## Finding the uniaxial strain along x that gives ZnSiP2 (chalcopyrite) a specified pressure

The task is to find the uniaxial strain along x at which the pressure of ZnSiP2 (chalcopyrite) reaches -1.94 GPa, within 0.09 GPa. This is answered by calculations with PBEsol in the unnamed code. Only the settings +0.75, +1.5, +2.25 and +3 % are available for the runs.

Starting at +0.75 %, the calculation gives -0.68 GPa.

The result so far is too high, and since stretching a crystal lowers the pressure in it, the setting +2.25 % is the appropriate next step. It gives -1.96 GPa.

This result is acceptable within the tolerance, which ends the search.

If interpolated between the runs, the setting for exactly -1.94 GPa is about +2.227 %.